Task: set the share of Sb replaced by As so that the Young's modulus of GaSb (zinc blende) is 78.0 GPa, within 0.8 GPa. Method: PBE. Program: VASP. The available settings are 0, 25, 50, 75 and 100 %. No other setting can be run.

The search starts at 75 %. The result is 87.0 GPa.

Above the target. One point gives no direction. Second run at 50 %: 80.4 GPa.

The value moved toward the target but did not reach it. So the run at 0 % goes further. It gives 71.3 GPa.

The target falls between the runs at 0 % and 50 %. The run at 25 % lies between them. It gives 76.5 GPa.

The target 78.0 GPa falls between two neighbouring settings, 25 % and 50 %. Neither result is within the tolerance. The search stops here. The nearest result comes from 25 % and is 76.5 GPa. Interpolating linearly, the target would be reached at about 35 %.

The table gives every run in sequence.

<table>
<tr><th>share replaced (%)</th><th>Young's modulus (GPa)</th></tr>
<tr><td>75</td><td>87.0</td></tr>
<tr><td>50</td><td>80.4</td></tr>
<tr><td>0</td><td>71.3</td></tr>
<tr><td>25</td><td>76.5</td></tr>
</table>